# Search over pressure for a target volume per atom in Al2GaN3 (C222)

At what pressure does the volume per atom of Al2GaN3 (C222) come to 10.528 Å³, within 0.020 Å³? To answer this, we ran calculations with PET-OMat-S+D3(BJ) in UPET at a sequence of settings. The calculations could only be carried out at 0, 2.5, 5 and 7.5 GPa, so the answer has to be read from these settings.

We began at 0 GPa and obtained 10.783 Å³.

Since pressure lowers the volume per atom, and the value found so far was too high, the search shifted to 5 GPa, where the result was 10.520 Å³. That is close enough to the target of 10.528 Å³, and no further runs were needed.